**Screening crystals that contain phosphorus by band gap**

Using G0W0@PBE in VASP, we calculate the band gap of 10 crystals that contain phosphorus one at a time until one lies within 0.040 eV of 2.017 eV. These calculations start from structures relaxed with PBE. The mean atomic mass of every candidate is already known and is listed below.

| candidate | structure | mean atomic mass (u) |
|---|---|---|
| AlGa3As3P | Amm2 | 61.49 |
| AlGaAsP | I2_12_12_1 | 50.65 |
| Al5GaP6 | Cm | 32.54 |
| BPC2 | P222_1 | 16.45 |
| Al3GaSb2P2 | P-4m2 | 57.02 |
| MgSiP2 | I-42d | 28.58 |
| OsAsP | Pmn2_1 | 98.71 |
| B4SbAs2P | Pmm2 | 43.23 |
| Al2Ga4As3P3 | Cm | 54.21 |
| AlBPN | P3m1 | 20.69 |

For crystals that contain phosphorus, earlier results link a higher mean atomic mass to a smaller band gap in most cases. The choice of candidates follows this rule.

For Al5GaP6, the first candidate, the calculation gives 2.629 eV.

The result exceeds the target. We pick a crystal with a higher mean atomic mass, AlGa3As3P at 61.49 u, and obtain 1.425 eV.

The last two results, joined by a straight line, point to a mean atomic mass near 47.26 u. Running AlGaAsP, whose mean atomic mass of 50.65 u is the nearest among those left, gives 1.978 eV.

The result matches the target of 2.017 eV, so this is the crystal sought. The search ends after three runs.